Which of these 9 crystals that contain molybdenum comes to a maximum instantaneous d-shell moment of 1.92 μB within 0.01 μB? Candidates are taken one at a time, with PBEsol+DMFT calculations in w2dynamics. The crystal structures had been relaxed beforehand with PBEsol. The DMFT results are for the paramagnetic state at 600 K.

From earlier work, the maximum lasting d-shell moment of each candidate is as follows.

```
candidate         max. lasting moment of a d shell (μB)
Zn6Mo (Fm-3m)                                      0.38
V3Mo (P4/mmm)                                      0.40
HfMoSi2C4 (P3m1)                                   0.11
MoCS (Cmc2_1)                                      0.07
MoN (P6_3mc)                                       0.10
Ga12Mo (Im-3)                                      0.09
MoP (NiAs type)                                    0.06
Ta3MoN2 (P3m1)                                     0.14
Al2PtMo (P4/mmm)                                   0.40
```

Among crystals that contain molybdenum, a larger maximum lasting d-shell moment has mostly gone with a larger maximum instantaneous d-shell moment in earlier results. The search uses this as a guide.

First up is Ga12Mo, which gives 1.75 μB.

As the result is below the target, the next candidate should have a larger maximum lasting d-shell moment. V3Mo, at 0.40 μB, comes out at 1.92 μB.

This is the crystal we were looking for, so the search stops here.